The task is to find which of 11 crystals of three elements reaches a transverse speed of sound of 3.64 km/s ±0.07 km/s. Candidates are run one by one with LDA in CP2K. The table gives the mean atomic mass, known beforehand for all candidates.

\begin{tabular}{lrr}
\hline
candidate & structure & mean atomic mass (u) \\
\hline
Pb3Se2S & Immm & 135.3 \\
AlInS3 & R32 & 47.6 \\
Si6SnC & Pm & 37.4 \\
CaHgO2 & R-3m & 68.2 \\
Ga2PN & P-4m2 & 46.1 \\
Ge2SnS3 & P3m1 & 60.0 \\
ZnCdSe2 & P3m1 & 83.9 \\
InAlSb2 & P-4m2 & 96.3 \\
Si6GeSn5 & Cm & 69.6 \\
InNiSb & half-Heusler & 98.4 \\
YTiO3 & cubic perovskite & 37.0 \\
\hline
\end{tabular}

Going by past results for crystals of three elements, those with a higher mean atomic mass mostly show a lower transverse speed of sound, and the candidate is chosen accordingly.

Ge2SnS3 goes first and gives a transverse speed of sound of 2.54 km/s. Too low. A lower mean atomic mass should help, so the next candidate is YTiO3, with a mean atomic mass of 37.0 u. It gives 3.61 km/s. That is the one, so no further candidates need to be checked.